Calculations with PBE, run in VASP, are used to find the biaxial strain in its plane at which NbWS4 (single layer) has a mean nearest-neighbour distance of 2.4380 Å to within 0.0010 Å. Calculations are restricted to 0, +1, +2 and +4 %, with no values in between.

A first run at 0 % yields 2.4312 Å.

Because stretching a crystal usually moves its atoms apart, a value that is too low points towards +1 %. That setting yields 2.4374 Å. This is within the tolerance, so the search ends.